# Selecting from crystals of space group C2/m by band gap

Calculations with WC in SIESTA 5.4.2 are used to find which of 10 crystals of space group C2/m has a band gap of 1.877 eV. Candidates are taken one by one, and a deviation of up to 0.070 eV is accepted. Relaxation of the structures was done earlier, using PBE. The mean atomic mass of every candidate is known beforehand:

```
candidate	mean atomic mass (u)
HfTi3O8	38
YAlSi2O7	26
ZrHfSn2O8	53
ZrHfGe2O8	45
TiNi4W	78
Cs4NF	94
Cr2NiTe4	96
Y3AlN4	44
ZrHfSi2O8	38
K2SiPbTe4	103
```

Previous results for crystals of space group C2/m suggest a link: a higher mean atomic mass mostly comes with a smaller band gap. The choice of candidates follows this.

First comes TiNi4W, with a band gap of 0.000 eV.

That is too low, so the next candidate has a lower mean atomic mass: HfTi3O8, with 38 u. It gives 1.853 eV.

This is the crystal the search was aiming for.